Target: an elastic constant C33 of 266.0 GPa, within 10.0 GPa, among 11 crystals that contain oxygen. Candidates are run one by one with r2SCAN+rVV10 in the unnamed plane-wave code. The table lists the formation energy of every candidate, taken from earlier calculations.

```
candidate  structure  formation energy (eV/atom)
Ca2ZrTiO6     P4/mmm                      -3.426
BaSnO2          P4mm                      -2.141
Pb3BPO3     P6_3/mmc                      -1.237
SnSb2O6           R3                      -1.374
MgHf2ZnO6         R3                      -3.168
YScAl2O6          R3                      -3.514
HfAl2PbO6     P4/mmm                      -2.805
HfAl2SnO6     P4/mmm                      -2.734
HfTiPb2O6       P4mm                      -2.709
Ca4Bi2O       I4/mmm                      -1.755
CaBe3O4        I-42m                      -2.777
```

Earlier results for crystals that contain oxygen show that those with a higher formation energy mostly have a lower elastic constant C33. This guides the choice here.

For Ca4Bi2O, the first candidate, the result is 91.3 GPa.

Too low. Next comes CaBe3O4, with a lower formation energy of -2.777 eV/atom, giving 143.5 GPa.

That is too low, so a crystal with a lower formation energy is next: YScAl2O6, at -3.514 eV/atom. It gives 270.8 GPa.

This is the crystal that was sought, and the search ends.